### Adjusting pressure to reach a target Fermi velocity in TiNbAlRu (F-43m)

At which pressure does TiNbAlRu (F-43m) have a Fermi velocity of 2.67 ×10⁵ m/s, to within 0.01 ×10⁵ m/s? Calculations with PBEsol in VASP 6.6.1 are used to answer this. At present, the calculations can be carried out at 0, 2.5, 5, 7.5 and 10 GPa only.

The search begins at 0 GPa, which gives 2.49 ×10⁵ m/s. Too low at the extreme setting means the remaining settings are all on one side. The next run uses 2.5 GPa and returns 2.54 ×10⁵ m/s. From the last two runs, a straight line puts the target at about 9.0 GPa. Closest to that is 10 GPa, with a result of 2.67 ×10⁵ m/s. The search is complete after three runs, since the value meets the tolerance.